# The formation energy of crystals that contain aluminium and the search for a target value

Among 14 crystals that contain aluminium, we look for one whose formation energy comes to −0.9130 eV/atom, with a tolerance of 0.1000 eV/atom. We compute the formation energy candidate by candidate, using PBEsol in Quantum ESPRESSO 7.5.

Each candidate's mean nearest-neighbour distance is known from earlier calculations. The values are as follows.

```
candidate	structure	mean nearest-neighbour distance (Å)
BaHfAl2O6	R32	1.99
Al3GaAs2P2	P-4m2	2.40
Al4InBN6	Cm	1.81
AlRh	NiAs type	2.56
AlCo3	Cu3Au type	2.50
LaAlO3	Imma	2.01
AlGa5As3P3	Pmm2	2.40
Al2GaN3	Immm	2.03
YSc4AlN6	Pm	2.18
MgAl2C2	P-3m1	2.10
TaAlO4	C2/m	1.87
Al2GaInN4	I-42m	1.94
AlAg	P4/mmm	2.79
Al5InN6	R3	1.91
```

To choose the next candidate, I rely on earlier results for crystals that contain aluminium: those with a larger mean nearest-neighbour distance mostly have a higher formation energy.

For the first candidate, MgAl2C2, we obtain −0.0917 eV/atom. This is above the target, so we pick a crystal with a smaller mean nearest-neighbour distance next: TaAlO4, with a mean nearest-neighbour distance of 1.87 Å. It gives −3.0034 eV/atom. The last two results suggest, by a straight line, a mean nearest-neighbour distance of about 2.04 Å for the target. Among the candidates left, Al2GaN3 (2.03 Å) is nearest, and its result is −0.9909 eV/atom. That is close enough to −0.9130 eV/atom, and the search ends with this crystal.